In this exercise we ask at which pressure the density of states near the Fermi level of HfVSi4 (Amm2) reaches 0.549 states/eV per atom, within 0.005 states/eV per atom. We answer it with PBE calculations in CP2K 2026.2. Keep in mind that results can be obtained for 0, 5, 10 and 20 GPa only, so those are the settings we can check.

Run one is at 0 GPa and yields 0.597 states/eV per atom. We began at one end of the range and got a value above the target. The search can only continue in one direction now. Trying 10 GPa gives 0.547 states/eV per atom. That is close enough to the target of 0.549 states/eV per atom, and we can stop.